For MnSO4 (Cmcm), the biaxial strain in the (100) plane giving an effective electron mass of 1.81 mₑ within 0.01 mₑ is searched for, using LDA as implemented in CP2K. Prior to these calculations, the structures were relaxed with PBE. The settings considered here are restricted to -0.75, 0, +0.75 and +1.5 %.

Starting at 0 %, the calculation gives 1.85 mₑ. Since the value is too high and the direction of change is not yet known, a second calculation is carried out at -0.75 %, yielding 1.81 mₑ. The target is thus reached within the tolerance, and the search was completed after two runs.